The question is at which strain along [100] under uniaxial stress the minimum direct gap of ScGa2InN4 (Pm) comes to 2.33 eV, within 0.03 eV. It is settled by GLLB-SC calculations run in GPAW 26.7.0. Structures were relaxed beforehand with PBE. Runs are possible only at 0, +1.5, +3 and +4.5 %.

A first calculation at 0 % yields 2.61 eV. The first run used an extreme setting and gave a value that is too high, so only settings on one side remain. Next is +3 %, which gives 2.41 eV.

Following a straight line through the last two runs, about +4.2 % should hit the target. At +4.5 %, the nearest setting available, the result is 2.28 eV. The target of 2.33 eV is bracketed by +3 % and +4.5 %, adjacent settings whose results both fall outside the tolerance. The nearer one is +4.5 % (2.28 eV). By straight-line interpolation the target would be reached at about +3.9 %.